Which biaxial strain in the (001) plane brings the volume per atom of HfTi3Si8 (C222) to 14.578 Å³? We accept results within 0.040 Å³. Each run is done with GPAW 26.7.0 at the PBEsol level. Runs are only possible at -1, 0, +1 and +2 %.

The search begins at 0 %, with a result of 14.367 Å³. So far the result is too low. From physics, stretching a crystal usually gives it more volume. The next setting is chosen on the side this points to. +2 % gives 14.843 Å³. A straight line through the last two runs reaches the target at about +0.9 %. The nearest available setting is +1 %, which gives 14.603 Å³. This value is close enough to the target of 14.578 Å³. The search took three runs.

Below is a record of each run. The first row is the first run made.

| strain (%) | volume per atom (Å³) |
|---|---|
| 0 | 14.367 |
| 2 | 14.843 |
| 1 | 14.603 |